Locating the biaxial strain in the plane normal to [001] that yields a desired shortest interatomic distance for Zn (hcp)

Using the unnamed code with PBEsol, we search for the biaxial strain in the plane normal to [001] that brings the shortest interatomic distance of Zn (hcp) to 2.682 Å within 0.006 Å. Only the settings -2, -1.5, -1, 0 and +2.5 % are admissible for the calculations.

We start at -2 % and obtain 2.561 Å.

The value obtained so far is too low. It is known that stretching a crystal usually moves its atoms apart, so the search moves to -1.5 % and obtains 2.574 Å.

From a straight line through the last two runs, the target lies near +2.65 %. Running at the nearest setting, +2.5 %, yields 2.678 Å.

The search is complete after three runs, since this value matches the target within the tolerance.

For reference, each run is listed below in order of execution.

| strain (%) | shortest distance (Å) |
|---|---|
| -2 | 2.561 |
| -1.5 | 2.574 |
| 2.5 | 2.678 |